The goal is a crystal with a band gap of 3.19 eV, within 0.20 eV. The candidates are 12 crystals with the cubic perovskite structure. We compute them one after another with HSE06 in VASP.

The following table lists the volume per atom of every candidate from earlier calculations.

```
candidate	volume per atom (Å³)
TaAgO3	12.40
LiTaO3	12.08
NaTaO3	12.24
KNbS3	22.56
HfGeO3	13.36
SrSiO3	9.75
SiPbO3	10.14
SrTiO3	11.84
CsCdF3	18.43
YAlO3	9.93
SrSnSe3	29.11
LaInO3	14.09
```

Earlier results for crystals with the cubic perovskite structure show that a larger volume per atom mostly goes with a smaller band gap. This trend guides the choice of candidates.

We start with YAlO3, which gives 4.41 eV. This exceeds the target. The next candidate has a larger volume per atom. We choose LaInO3, with 14.09 Å³, which yields 3.25 eV. The search is complete after two runs, as this crystal meets the target within the tolerance.